# Finding the strain along [001] under uniaxial stress that gives Sc4GaIn2N7 (I4mm) a chosen volume per atom

At what strain along [001] under uniaxial stress does the volume per atom of Sc4GaIn2N7 (I4mm) come to 11.484 Å³, give or take 0.009 Å³? This search answers the question with PET-OMAD-S calculations run in UPET 0.3.1. Runs are available at 0, +0.8, +1.6 and +2.4 % and at no other settings.

We begin at 0 % and obtain 11.379 Å³. The value obtained so far is too low. Since stretching a crystal usually gives it more volume, the next run uses +0.8 %, which gives 11.419 Å³.

A straight line through the last two runs reaches the target at about +2.10 %. The nearest available setting is +2.4 %, which gives 11.508 Å³. Fitting a straight line through the last two runs, we expect the target near +1.97 %. The closest setting available is +1.6 %, and there the result is 11.463 Å³. The search ends without a match. The target of 11.484 Å³ falls between the results of +1.6 % and +2.4 %, which are adjacent among the available settings, yet neither comes within the tolerance. Of the two, +1.6 % is closer, at 11.463 Å³, and linear interpolation puts the target near +1.97 %.

All runs discussed so far are collected in the following table, in the order they were carried out.

| strain (%) | volume per atom (Å³) |
|---|---|
| 0 | 11.379 |
| 0.8 | 11.419 |
| 2.4 | 11.508 |
| 1.6 | 11.463 |